Strain along [110] under uniaxial stress as a control on the minimum direct gap of CdPbF4 (P4/mmm)

Calculations with GLLB-SC in GPAW serve to locate the strain along [110] under uniaxial stress at which CdPbF4 (P4/mmm) reaches a minimum direct gap of 5.75 eV, within 0.01 eV. Structures used here come from an earlier relaxation with PBE. The available settings were limited to -1.5, 0, +1.5 and +3 %.

At 0 %, the first run yields 5.81 eV.

A second run at +3 % is needed, because the value is too high and one point alone does not show the direction. It gives 5.72 eV.

According to a straight line through the two latest runs, the target should be met near +2.0 %. The nearest setting, +1.5 %, gives 5.77 eV.

None of the settings meets the tolerance. The results for +1.5 % and +3 %, which are neighbours, lie on either side of 5.75 eV. Closest is +1.5 % with 5.77 eV, and linear interpolation between the two places the target near +2.1 %.